**Density of states near the Fermi level across crystals of space group Pmmm**

We look for a crystal among 12 crystals of space group Pmmm with a density of states near the Fermi level of 0.544 states/eV per atom. A deviation of up to 0.030 states/eV per atom is accepted. Each candidate is calculated separately with the unnamed code at the PBE level.

Earlier calculations give the volume per atom of each candidate. The table below lists them.

| candidate | volume per atom (Å³) |
|---|---|
| HfTi3Si4 | 15.4 |
| HfTi2TaSi4 | 15.7 |
| Mn2HgSn | 18.0 |
| Ti2TaNbRu4 | 15.3 |
| Fe3CoNi2 | 11.3 |
| TiVSi2 | 13.8 |
| Cu2SiP2 | 15.5 |
| CoNiPdPt | 13.4 |
| ZrHfTi2Si4 | 16.3 |
| Ti3NbSi4 | 15.0 |
| CoPdPtRu | 14.1 |
| NiAgW2 | 15.0 |

Among crystals of space group Pmmm, a larger volume per atom mostly goes with a lower density of states near the Fermi level. This comes from earlier results. It helps us pick the next candidate.

Candidate 1 is NiAgW2. It gives 1.049 states/eV per atom.

Above target. The next choice is ZrHfTi2Si4, with a larger volume per atom of 16.3 Å³. Its result is 0.547 states/eV per atom.

This crystal meets the target of 0.544 states/eV per atom within the tolerance. We stop here, after two runs.